The aim is to find the biaxial strain in the (0001) plane that brings the volume per atom of HfMoN2 (P-6m2) to 11.510 Å³, within 0.040 Å³. This is done by a sequence of calculations with PET-OMAD-S in UPET 0.3.1. The settings open to calculation are restricted to -4.5, -3, -1.5 and 0 %.

The search is begun at 0 %, where 12.353 Å³ is obtained.

The value obtained so far is too high. Since stretching a crystal usually gives it more volume, the next run is made at −3 %, which gives 11.787 Å³.

From a straight line through the two most recent results, the target is expected at about −4.5 %. At −4.5 %, the closest setting available, 11.515 Å³ is obtained.

With this result the target of 11.510 Å³ is reached within the tolerance, and the search is ended.